For Mg2Zn3O5 (R-3m), we seek the pressure that brings the band gap to 2.361 eV, allowing a deviation of 0.010 eV. The values come from VASP calculations with r2SCAN. The structures used here are those obtained from a preceding relaxation with PBE. Calculations are available at 0, 3, 6 and 9 GPa and at no other settings.

Starting at 0 GPa gives a value of 2.267 eV. Too low a value from the first run, made at the end of the available range, leaves only one direction open. The next run therefore uses 3 GPa and gives 2.360 eV. That is close enough to the target of 2.361 eV, so no further run is needed.